The aim is to find which of 11 crystals with the half-Heusler structure has a maximum atomic spin moment of 0.98 μB, to within 0.10 μB. The maximum atomic spin moment is calculated for one candidate at a time with PBE in CP2K 2026.2. All structures used here had previously been relaxed with PBEsol.

The candidates and their density of states near the Fermi level, taken from earlier calculations, are shown below.

| candidate | DOS within 0.2 eV of the Fermi level (states/eV per atom) |
|---|---|
| CrNiSb | 0.7 |
| MnPtSb | 0.3 |
| MnNiSb | 0.2 |
| VPtSi | 0.7 |
| VMoSi | 0.7 |
| CoMoSi | 1.2 |
| VWSi | 0.7 |
| VNiSi | 1.3 |
| NiMoSi | 1.9 |
| MnPtSn | 0.6 |
| MgMnBi | 0.7 |

For crystals with the half-Heusler structure, previous results suggest that the maximum atomic spin moment is mostly smaller when the density of states near the Fermi level is higher, and the candidates are chosen with this in mind.

MgMnBi is tried first and gives 4.14 μB. As the result is too high, the search moves to a higher density of states near the Fermi level, choosing NiMoSi (1.9 states/eV per atom). This gives 0.00 μB. As the result is too low, the search moves to a lower density of states near the Fermi level, choosing VNiSi (1.3 states/eV per atom). This gives 0.99 μB. With this result the crystal sought has been found, and the search ends.